### The strain along [100] under uniaxial stress needed for a given transverse strain of W4TeS7 (Cm)

For W4TeS7 (Cm), the task is to find the strain along [100] under uniaxial stress at which the transverse strain comes to 0.20 %, give or take 0.03 %. The runs were done with GFN1-xTB in tblite 0.8.0. Keep in mind that we can only run the calculations at -1.6, -0.8, +0.8 and +1.6 %, so the answer has to be one of those settings.

Starting at +1.6 %, the value is -0.27 %. The current result is too low, and a crystal that is stretched in one direction usually shrinks across it. Putting those two together, the next setting to try was +0.8 %. It gave -0.14 %. If the value changed linearly, the target would be reached near -1.29 %. So the next run is at -1.6 %, the nearest setting available, giving 0.29 %. Drawing a straight line through the last two results puts the target at roughly -1.10 %. The closest setting I could use is -0.8 %, and it gives 0.14 %. The search ends without a match. The target of 0.20 % falls between the results for the neighbouring settings -1.6 % and -0.8 %, and both miss it by more than the tolerance. -0.8 % comes closest, with 0.14 %. Interpolating linearly, the target would be reached at roughly -1.12 %.